For ZnCd2Se3 (I-4m2), the biaxial strain in the (001) plane giving a volume per atom of 27.19 Å³ within 0.03 Å³ is searched for, using PBE as implemented in VASP. The settings considered here are restricted to -3, -2, -1 and 0 %.

The search is begun at 0 %, where 27.63 Å³ is found. It is known that stretching a crystal usually gives it more volume. With the current value too high, the calculation was therefore repeated at -2 %, which yielded 27.20 Å³. This lies within the tolerance, and the search was concluded after two runs.